Finding the biaxial strain in the (001) plane at which Mg3BN3 (P4/mmm) reaches a target minimum direct gap

Find the biaxial strain in the (001) plane at which Mg3BN3 (P4/mmm) has a minimum direct gap of 1.422 eV, within 0.020 eV. The runs use HSE12s in VASP. Structures: relaxed with HSE06 before the calculations reported here. The available settings are limited to -2, -1, 0, +1 and +2 %.

At −1 %, the first run gives 1.729 eV. The value is above the target, but one point gives no direction. A second run at 0 % gives 1.625 eV. The last two runs, joined by a straight line, meet the target at about +2.0 %. At +2 %, the nearest setting, the result is 1.417 eV. Close enough to 1.422 eV, within the tolerance. Done.